We look for the biaxial strain in the (001) plane at which AlInP2 (P-4m2) has a strain normal to the plane of 0.5 %, within 0.1 %. The runs use PW91 in GPAW. Only the following settings are available for calculation: -1, -0.5, +0.5 and +1 %.

The first run, at +0.5 %, gives −0.5 %. With the value too low, the next setting is chosen on the side indicated by physics: a crystal that is stretched in a plane usually gets thinner across it. This gives −1 %, with the result 1.0 %. A straight line through the last two runs reaches the target at about −0.50 %. The nearest available setting is −0.5 %, which gives 0.5 %. The result lies within the tolerance, and the search stops here, after three runs.